We want to find, among 15 crystals of three elements, a crystal with a density of 5.7 g/cm³, allowing 0.1 g/cm³ either way. The density is calculated one candidate after another with r2SCAN in the unnamed code.

Before any calculation, the mean atomic mass of all candidates is known. It is listed below.

| candidate | structure | mean atomic mass (u) |
|---|---|---|
| Ge2TeS | R-3m | 76 |
| Ti4AlC3 | P6_3/mmc | 32 |
| AlGa7N8 | P3m1 | 39 |
| YIn3N4 | P3m1 | 61 |
| Ca3MgF8 | Cmmm | 25 |
| BaZrO3 | cubic perovskite | 55 |
| Al2GaN3 | P-4m2 | 28 |
| TlCdBr3 | cubic perovskite | 111 |
| Ti3SiO8 | Pmm2 | 25 |
| GaIn3P4 | Pmm2 | 67 |
| Y2CoS4 | spinel | 52 |
| Rb2BiSb2 | Immm | 125 |
| CaAl2Ge2 | P-3m1 | 48 |
| Ga3InN4 | P-4m2 | 48 |
| SiC5N8 | Pm | 14 |

Among crystals of three elements, earlier results show that a higher mean atomic mass mostly goes with a higher density. This trend helps us decide which candidate to try next. For Ga3InN4, our first candidate, the result is 6.4 g/cm³. We are above the target and therefore move to a lower mean atomic mass. For Ca3MgF8, at 25 u, we find 3.3 g/cm³. Joining the last two results by a straight line, we expect the target near a mean atomic mass of 43 u. The closest remaining candidate is AlGa7N8, at 39 u, which yields 5.8 g/cm³. We have therefore found the crystal we were looking for, after three runs in total.